For Ba2CuO3 (Immm), the biaxial strain in the (001) plane giving a mean nearest-neighbour distance of 2.171 Å (within 0.001 Å) is determined by PBEsol calculations in Quantum ESPRESSO 7.5. The available settings are limited to 0, +1.2, +2.4 and +3.6 %.

At 0 %, the first run yields 2.186 Å.

With the value of the first run too high at the extreme setting, the search can proceed in one direction only. It continues with +1.2 %, giving 2.180 Å.

Continuing in the same direction, a run at +3.6 % gives 2.163 Å.

The last two runs, joined by a straight line, point to about +2.5 %. The nearest setting, +2.4 %, gives 2.171 Å.

This is within tolerance of the target, 2.171 Å, and the search ends after four runs.